## Finding the biaxial strain in the (001) plane that gives Zr3HfN4 (P4/mmm) a chosen strain normal to the plane

This section looks for the biaxial strain in the (001) plane that gives Zr3HfN4 (P4/mmm) a strain normal to the plane of 0.417 %, allowing a tolerance of 0.070 %. The calculations were carried out with PET-MAD-S 1.6 in UPET. For this part of the report, the only settings that could be modelled were -2.4, -1.2, +1.2 and +2.4 %.

At +2.4 %, the first calculation gives -0.719 %. It is known that a crystal that is stretched in a plane usually gets thinner across it. As the result up to this point was too low, this pointed towards +1.2 %, which gave -0.365 %. The last two runs, joined by a straight line, point to about -1.5 %. At -1.2 %, the closest setting to that, the value is 0.377 %. Since this is within the tolerance, the search stopped at this point, having taken three runs.